**AgIO4 (I-42m): biaxial strain in the (001) plane required for a target density**

The biaxial strain in the (001) plane is sought at which AgIO4 (I-42m) has a density of 4.912 g/cm³, within 0.007 g/cm³, using calculations with PBE+D3 in CP2K. No settings other than 0, +0.8, +1.6 and +2.4 % were accessible to the calculations.

Starting at 0 %, the result is 4.956 g/cm³. Since stretching a crystal usually lowers its density and the present value is too high, +1.6 % is the natural next setting. It yields 4.867 g/cm³.

By a linear estimate from the last two runs, the target lies at about +0.79 %. The nearest setting, +0.8 %, yields 4.911 g/cm³. With this value inside the tolerance, no further runs are needed.